To find the biaxial strain in the (0001) plane that gives WMoN2 (P-3m1) a Fermi velocity of 7.504 ×10⁵ m/s (within 0.007 ×10⁵ m/s), I ran VASP with PBEsol at several settings. The calculations can only be done at -1, -0.5, 0, +0.5 and +1 %, so those are the values to pick from.

The first run, at -1 %, gave 7.524 ×10⁵ m/s.
My first run was at an end of the range. The value came out too high. That leaves settings on one side only, so I moved to 0 %. It gives 7.470 ×10⁵ m/s.
Drawing a straight line through the last two points gives about -0.63 %. The closest I could run was -0.5 %, which gave 7.502 ×10⁵ m/s.
This lies within the tolerance of the target. The search took three runs.

This table sums up the runs above, in order.

| strain (%) | mean Fermi velocity (×10⁵ m/s) |
|---|---|
| -1 | 7.524 |
| 0 | 7.470 |
| -0.5 | 7.502 |